**Finding a target volume per atom among crystals of space group P2/m that contain sulfur**

Among 14 crystals of space group P2/m that contain sulfur, we looked for one with a volume per atom of 20.2 Å³, within 0.5 Å³. The volume per atom was calculated with MACE-MPA-0 in MACE, candidate by candidate. For each candidate, the mean atomic mass was known in advance. The table gives it.

| candidate | mean atomic mass (u) |
|---|---|
| AlCuSO | 35 |
| Pb8Se5S3 | 134 |
| NaV2S4 | 36 |
| Pb8TeSe6S | 143 |
| Cr2CuS4 | 42 |
| La4S3O3 | 70 |
| Pb4TeSeSO | 135 |
| Pb8SeS7 | 123 |
| ScCdS2Cl | 51 |
| CrCuWS4 | 61 |
| MgPb7S8 | 108 |
| Pb4TeSeS2 | 137 |
| Pb6SeS5 | 124 |
| NaFe2S4 | 38 |

We relied on a trend seen in crystals of space group P2/m that contain sulfur. Where the mean atomic mass was higher, the volume per atom was mostly larger too. The next candidate was picked on that basis. The search began with NaV2S4, which gave 19.1 Å³. Too low. The next candidate needed a higher mean atomic mass. Cr2CuS4 had 42 u and gave 17.0 Å³. Cr2CuS4 moved the result away from the target, contrary to the rule. Other things besides mean atomic mass mattered. The search went on. A candidate with a higher mean atomic mass was needed because the result was too low. La4S3O3, with 70 u, gave 21.8 Å³. The linear estimate gave a mean atomic mass of about 61 u. CrCuWS4, at 61 u, was the nearest candidate left. Its result was 20.1 Å³. CrCuWS4 met the target with 20.1 Å³. We stopped after four runs.